# Minimum direct gap across crystals that contain tin: looking for a match to the target

Using LDA in FLEUR, the minimum direct gap was calculated for one candidate at a time, to find which of 10 crystals that contain tin reaches 1.342 eV, within 0.050 eV. Be aware that the structures were not relaxed with the same method. The relaxation was done earlier with rVV10. The mean atomic mass of every candidate is already known and is listed below.

```
candidate          mean atomic mass (u)
CaSnO2 (P4mm)                     47.70
BaSnO2 (P4mm)                     72.01
GeSnTeSe (R3m)                    99.48
GeSnBi4Se8 (C2/m)                118.50
GeSnS2 (Pmc2_1)                   63.86
GeSnO4 (P-3m1)                    42.56
SnS2 (P4_2/nmc)                   60.94
ZnSnO2 (P4mm)                     54.02
SrSnO2 (P4mm)                     59.58
CdSnO2 (P4/nmm)                   65.78
```

Within crystals that contain tin, the mean atomic mass and the minimum direct gap have mostly moved in opposite directions in earlier results: a higher mean atomic mass, a smaller minimum direct gap. That helps decide where to look.

1. Starting with GeSnBi4Se8, the calculated minimum direct gap is 0.209 eV.
2. Too low, so we looked for a lower mean atomic mass. The choice is CdSnO2, whose mean atomic mass is 65.78 u, and the result is 1.384 eV.

The search is finished: this is the crystal that was sought, found after two runs.